Among 10 crystals that contain copper, we look for one whose elastic constant C12 is 18.9 GPa, give or take 4.0 GPa, using PBE in VASP to calculate one candidate after another.

From earlier calculations, the formation energy of each candidate is already known:

| candidate | structure | formation energy (eV/atom) |
|---|---|---|
| Na3CuBr4 | P-43m | -1.2582 |
| Sc3CuTe2S3 | P-62m | -1.0294 |
| HfCu | CsCl type | -0.0902 |
| TiCu | NiAs type | 0.3414 |
| TaCu | P4/mmm | 0.1340 |
| Zn2CuAu | Heusler | -0.1453 |
| InCuO2 | R-3m | -1.1417 |
| AlCu2Ru | F-43m | -0.1530 |
| CoCu | P4/nmm | 0.0900 |
| FeCu2H6 | Fm-3m | 0.3259 |

Within crystals that contain copper, earlier results link a higher formation energy to a higher elastic constant C12 in most cases. That link steers the choice.

We begin with TiCu. Its elastic constant C12 comes out as 113.0 GPa.

Since the result is too high, the search turns to Sc3CuTe2S3, whose formation energy is lower at -1.0294 eV/atom. Its result is 47.9 GPa.

The result lies above the target. We move to a crystal with a lower formation energy, Na3CuBr4 (-1.2582 eV/atom), and get 16.8 GPa.

That matches the target of 18.9 GPa within the tolerance, so the search ends with this crystal.